For InAs (wurtzite), the volume per atom should come to 26.05 Å³, within 0.30 Å³, and the task is to find the share of In replaced by Ga that does this. Calculations are made with PET-OMAD-S+D3(BJ) in UPET. Runs are possible only at the following settings: 0, 25, 50, 75 and 100 %.

Starting at 100 %, the calculation gives 21.98 Å³. Only one direction is open now. The first run used the setting at the edge of the range and fell short, so the next run uses 75 %. Its result is 23.32 Å³. A linear estimate from the last two points puts the target near 24 %. I run at 25 %, the closest setting, and get 26.04 Å³. With this result inside the tolerance, the search is complete after three runs.